### Thickness of a film with (11-20) faces as a means of setting the mean nearest-neighbour distance of Al2InN3 (P3m1)

The aim is to find, by calculation with PBE in Quantum ESPRESSO, the thickness of a film with (11-20) faces for which the mean nearest-neighbour distance of Al2InN3 (P3m1) equals 1.8821 Å within 0.0005 Å. Calculations are available at 4.9, 6.5, 8.1 and 9.8 Å and at no other settings.

The first run, at 9.8 Å, gives 1.9054 Å. The first run was placed at one end of the range of settings, and its result came out too high. Only settings on one side are left to try, so the search moves to 6.5 Å, which gives 1.8835 Å. Still short of the target after a step in the correct direction, the search continues at 4.9 Å, which gives 1.8823 Å. The target of 1.8821 Å is thereby met within the tolerance, after three runs in all.

Each of the runs discussed so far appears in the table that follows, arranged in order of execution.

```
thickness (Å)  mean nearest-neighbour distance (Å)
9.8                                         1.9054
6.5                                         1.8835
4.9                                         1.8823
```